# Tuning the volume per atom of MnFeNi5Pd (P4/mmm) by changing the biaxial strain in the (100) plane

The task was to find the biaxial strain in the (100) plane that brought the volume per atom of MnFeNi5Pd (P4/mmm) to 11.805 Å³, within 0.020 Å³. Each run was a MACE-MPA-0 calculation done in MACE. We could only run calculations at -1.6, -0.8, 0, +0.8 and +1.6 %, so we limited the search to these settings.

The first run, at 0 %, gave 11.993 Å³.

We were too high at this stage. Since stretching a crystal usually gives it more volume, we moved to -1.6 %, on the side that should correct this. That run gave 11.813 Å³.

The value lay within the tolerance, and the search was complete after two runs.